Objective: find the biaxial strain in the (0001) plane at which the density of GeBiSbS4 (R3m) reaches 5.255 g/cm³ within 0.007 g/cm³. Each run is a rev-vdW-DF2 calculation in VASP 6.6.1. Runs are available only at the following settings: -1, 0, +1 and +2 %.

First run: setting 0 %, result 5.297 g/cm³.

As stretching a crystal usually lowers its density, a value that is too high indicates on which side to continue. The next run uses +1 % and yields 5.250 g/cm³. The result agrees with the target of 5.255 g/cm³ within the tolerance. The search is complete after two runs.